# Biaxial strain in the (001) plane as a means of setting the minimum optical phonon frequency of WSi2 (I4/mmm)

The aim is to find the biaxial strain in the (001) plane that brings the minimum optical phonon frequency of WSi2 (I4/mmm) to 226 cm⁻¹ with a tolerance of 2 cm⁻¹. Calculations are carried out at the PBEsol level in Quantum ESPRESSO. The search is restricted to the discrete settings 0, +1, +2 and +3 %.

Starting at 0 %, we obtain 263 cm⁻¹. With the extreme setting yielding an excessive value in the first run, the remaining candidates all lie on a single side. The subsequent calculation at +1 % returns 251 cm⁻¹. From a linear estimate through the last two points, the target should lie at roughly +3.1 %. At +3 %, the closest available setting, we obtain 226 cm⁻¹. This value meets the target within the tolerance, and no further calculations are required.